We want the share of N replaced by As that brings the maximum zone-centre vibration frequency of InN (wurtzite) to 514 cm⁻¹, allowing 10 cm⁻¹ either way. Calculations with MACE-MPA-0 in MACE 0.3.16 settle this. Calculations are only available at the following settings: 0, 33.3, 66.7, 83.3 and 100 %.

The starting point is 83.3 %, with a result of 424 cm⁻¹. The value is too low. With a single run we cannot yet tell the direction, so the next run is at 100 %, which gives 215 cm⁻¹. This went in the wrong direction, so we switch to 66.7 % on the other side, which gives 437 cm⁻¹.

The last step helped but did not go far enough, so we move on to 33.3 %. The result there is 491 cm⁻¹. We are getting closer but have not reached the target yet, so we continue to 0 %, which gives 550 cm⁻¹. Between 0 % and 33.3 % the result crosses the target of 514 cm⁻¹, but there is no setting between them to try, and neither result is within the tolerance. The best we have is 33.3 %, at 491 cm⁻¹. A linear estimate puts the crossing near 20 %.

Here is a summary of all the runs above, listed in the order we ran them.

| share replaced (%) | max. vibration at Γ (cm⁻¹) |
|---|---|
| 83.3 | 424 |
| 100 | 215 |
| 66.7 | 437 |
| 33.3 | 491 |
| 0 | 550 |